## Matching a desired formation energy within crystals that contain sodium

Which of 12 crystals that contain sodium has a formation energy of 0.4264 eV/atom, within 0.0500 eV/atom? Candidates are calculated one at a time with PBEsol in ABINIT.

The table below gives the volume per atom of each candidate. All values come from earlier calculations.

```json
[
  {"candidate": "Na2SeO4", "structure": "Cmcm", "volume per atom (Å³)": 13.9},
  {"candidate": "NaLu2CuO4", "structure": "I-4m2", "volume per atom (Å³)": 12.5},
  {"candidate": "Na2VO3", "structure": "Cmc2_1", "volume per atom (Å³)": 13.9},
  {"candidate": "NaTiSnBiO6", "structure": "R3", "volume per atom (Å³)": 12.2},
  {"candidate": "NaTa2AgO6", "structure": "Amm2", "volume per atom (Å³)": 12.2},
  {"candidate": "NaLi3Al4O8", "structure": "C2", "volume per atom (Å³)": 11.0},
  {"candidate": "Na2TaNbO6", "structure": "P4/mmm", "volume per atom (Å³)": 12.2},
  {"candidate": "BaNaHfNbO6", "structure": "F-43m", "volume per atom (Å³)": 13.3},
  {"candidate": "NaV2BiO7", "structure": "C2", "volume per atom (Å³)": 15.0},
  {"candidate": "NaSi", "structure": "CsCl type", "volume per atom (Å³)": 19.6},
  {"candidate": "NaWO3", "structure": "cubic perovskite", "volume per atom (Å³)": 11.6},
  {"candidate": "RbNa3Li4O4", "structure": "Pm", "volume per atom (Å³)": 12.3}
]
```

Earlier results for crystals that contain sodium show that those with a larger volume per atom mostly have a higher formation energy. This guides the choice among the candidates.

The search starts with Na2TaNbO6, which gives −2.6245 eV/atom. Too low a result calls for a larger volume per atom. The candidate NaSi, at 19.6 Å³, gives 0.4559 eV/atom. The result agrees with the target of 0.4264 eV/atom within the tolerance. This crystal is the one looked for.